Here we search 11 crystals that contain cadmium for a Debye temperature of 128 K, allowing 10 K. The calculations use MACE-MPA-0 in MACE 0.3.16 and treat one candidate at a time.

Earlier calculations provide the mean nearest-neighbour distance of every candidate, which we collect here.

| candidate | structure | mean nearest-neighbour distance (Å) |
|---|---|---|
| LiCd3 | Cu3Au type | 3.079 |
| TiCdSO2 | P4/mmm | 2.192 |
| ZnCd2Te3 | P3m1 | 2.785 |
| Zn2CdO3 | P3m1 | 2.044 |
| CdSi2SnO7 | C2 | 1.733 |
| Mg2CdPb | Pmm2 | 3.139 |
| Cd4HgSe2S3 | R3m | 2.609 |
| MgCdTe2 | P-3m1 | 3.022 |
| Cd4Te3Se | P-43m | 2.780 |
| ScAl2InCd2O8 | Pm | 2.002 |
| MnCdTe2 | R-3m | 2.941 |

In earlier results for crystals that contain cadmium, crystals whose mean nearest-neighbour distance is larger mostly have a Debye temperature that is lower. This gives us a reasonable order in which to try the candidates.

The calculation for Zn2CdO3 comes first and gives 314 K.

The result is above the target. We therefore choose a candidate with a larger mean nearest-neighbour distance, namely ZnCd2Te3 at 2.785 Å, and obtain 163 K.

A linear estimate gives a mean nearest-neighbour distance of about 2.957 Å. Among the remaining candidates, MnCdTe2 comes closest at 2.941 Å. It gives 188 K.

For MnCdTe2, the value went the wrong way, contrary to the rule of thumb. The mean nearest-neighbour distance evidently does not decide everything, and the search goes on. We are above the target, and a crystal with a larger mean nearest-neighbour distance comes next: Mg2CdPb, at 3.139 Å. Its result is 129 K.

This crystal is the one we were looking for, so the search ends here.